### Which of the crystals of space group R-3 has the wanted maximum instantaneous d-shell moment

There are 10 crystals of space group R-3 to choose from. We want one with a maximum instantaneous d-shell moment of 1.2 μB, give or take 0.1 μB. We calculate one candidate at a time with PBEsol+DMFT in w2dynamics. The relaxation of the structures was done beforehand, with r2SCAN. DMFT describes the paramagnet at 600 K. Below is the maximum lasting d-shell moment of each candidate. These numbers are from earlier calculations.

| candidate | max. lasting moment of a d shell (μB) |
|---|---|
| Mn3TeO6 | 4.9 |
| NiMoO3 | 1.7 |
| Ni5AuSn6 | 0.1 |
| VNiO3 | 1.8 |
| LiNbO3 | 0.0 |
| CuGeO3 | 0.9 |
| NiAu5Sn6 | 0.0 |
| CoPtF6 | 2.9 |
| PdPt3Se8 | 0.1 |
| MoBiF6 | 2.9 |

I used a trend from earlier results for crystals of space group R-3. In these, a larger maximum lasting d-shell moment mostly comes with a larger maximum instantaneous d-shell moment.

First we calculate VNiO3. It gives 1.9 μB. The result is above the target. The next candidate should have a smaller maximum lasting d-shell moment. We choose CuGeO3, at 0.9 μB. It gives 1.0 μB. The result is below the target. The next candidate should have a larger maximum lasting d-shell moment. We choose NiMoO3, at 1.7 μB. It gives 1.8 μB. At this point no candidate is left to try in the expected range. The search rule and the earlier results put the maximum lasting d-shell moment of the wanted crystal between 0.9 μB and 1.7 μB. The closest we found was CuGeO3, at 1.0 μB. The search ends without a crystal that fits.